We want to find, among 16 crystals of space group P-3m1 that contain tellurium, one whose lattice parameter a is 3.8945 Å to within 0.0200 Å. Each candidate is calculated in turn with LDA in CP2K.

Below, each candidate is shown with its mean atomic mass, known beforehand.

| candidate | mean atomic mass (u) |
|---|---|
| Mo2TeS3 | 69 |
| FeNiTe2 | 92 |
| MgMnTe2 | 84 |
| MnCdTe2 | 106 |
| SbTe | 125 |
| SnBi4Te7 | 154 |
| InGe2BiTe5 | 123 |
| Al2Ge2Te5 | 93 |
| Ge2Sb2Te5 | 114 |
| Y2Ge2Te5 | 107 |
| Sc2Ge2Te5 | 97 |
| ZnPb2Te2S | 128 |
| Ga2GeBi2Te7 | 127 |
| In2Ge2Te5 | 113 |
| Ga4GeTe7 | 104 |
| InGe2SbTe5 | 113 |

The choice is guided by a pattern seen in earlier results for crystals of space group P-3m1 that contain tellurium: a higher mean atomic mass mostly comes with a larger lattice parameter a.

The first candidate is In2Ge2Te5, and its lattice parameter a comes out as 4.1593 Å.

The target lies below this value. The next crystal should have a lower mean atomic mass, and FeNiTe2, at 92 u, is chosen. Its result is 3.8902 Å.

This crystal therefore fulfils the search, which ends after two runs.